We want to find the strain along [010] under uniaxial stress at which Al4Ni3 (C2/m) has a uniaxial stress of −1.754 GPa, within 0.200 GPa. The runs are done with PBEsol, using the unnamed plane-wave code. We should keep in mind that runs can only be made at the following settings: -2, -1, +1 and +2 %.

At +2 %, the starting point, the result is 2.002 GPa.

The value so far is too high. Since more stretching needs more tensile stress, the next setting should lie on the side this indicates, and so we take +1 %, which gives 0.969 GPa.

The straight line through the two most recent results crosses the target close to −1.6 %. So we run at −2 %, the nearest setting, and get −1.754 GPa.

The run at −2 % gives −1.754 GPa, close enough to −1.754 GPa, and the search ends after three runs.

Set out in sequence, the runs just described are as follows.

```
strain (%)	uniaxial stress (GPa)
2	2.002
1	0.969
-2	-1.754
```